**Finding a crystal with a chosen volume per atom among crystals of four elements**

This section describes a search over 10 crystals of four elements. The target is a volume per atom of 10.11 Å³, with a tolerance of 0.70 Å³, and each volume per atom is computed with PET-OMAD-S in UPET, one candidate at a time. The mean atomic mass is known beforehand for all candidates and is given in the following table.

```
candidate,mean atomic mass (u)
Al2InBN4 (Pm),29
YScIn4N6 (Cm),56
Ti6GaSiB (P-6),44
K4Ag2AsP (Amm2),60
Na3Lu2YS6 (C2/m),58
MgZn2CdO4 (P3m1),41
ScAlGaN3 (I4mm),31
GaIn3Te3Se (Cm),109
ZnCdCu2Ag2 (Imm2),87
NaLiCu2Te2 (P-3m1),69
```

Earlier results for crystals of four elements show that those with a higher mean atomic mass mostly also have a larger volume per atom. We used this to guide the choice of candidates.

The search begins with ZnCdCu2Ag2. Its volume per atom is 15.76 Å³. Too high, so we move to a lower mean atomic mass. The candidate NaLiCu2Te2 has 69 u and gives 20.50 Å³. Here the result for NaLiCu2Te2 went against the trend in mean atomic mass, moving away from the target. We take this into account and continue. To bring the value down, we take ScAlGaN3, which has a lower mean atomic mass (31 u). This gives 9.75 Å³. This is within the tolerance of the target value, so this crystal is the one we wanted and no further candidates need to be checked.